A search over antimony-doped crystals for a chosen value of change in volume per atom

We have 10 antimony-doped crystals and want one with a change in volume per atom of 0.91 %, allowing 0.10 %. Calculations with MACE-MPA-0+D3(BJ) in MACE are made for one candidate at a time. Earlier calculations have already provided the distance to the site's neighbours for all candidates. They are collected in the following table.

| candidate | crystal structure | defect | mean distance to neighbours (Å) |
|---|---|---|---|
| In4Te2SeS | P3m1 | Sb-doped, cell of 32 atoms | 2.80 |
| WMoSe2S2 | Pm | Sb-doped, cell of 24 atoms | 2.74 |
| TiSi5C6 | P3m1 | Sb-doped, cell of 48 atoms | 2.12 |
| GaIn7TeSe7 | P3m1 | Sb-doped, cell of 64 atoms | 2.80 |
| SiGe5N8 | Pm | Sb-doped, cell of 28 atoms | 1.96 |
| ZnHgTeS | Pmm2 | Sb-doped, cell of 32 atoms | 2.65 |
| Al8Se7S | Pm | Sb-doped, cell of 32 atoms | 2.61 |
| Mg2SiSnO6 | R3 | Sb-doped, cell of 40 atoms | 2.00 |
| WSeS | P6_3mc | Sb-doped, cell of 24 atoms | 2.75 |
| ZnCdSeS | P3m1 | Sb-doped, cell of 32 atoms | 2.60 |

We let earlier results for antimony-doped crystals guide the choice. In those, a larger distance to the site's neighbours mostly came with a smaller change in volume per atom.

We begin with Sb-doped ZnCdSeS, for which the calculation gives 0.73 %. The result is below the target. We therefore try Sb-doped TiSi5C6, with a smaller distance to the site's neighbours of 2.12 Å, and obtain 0.85 %. This value is within the tolerance, so this crystal is the one we wanted.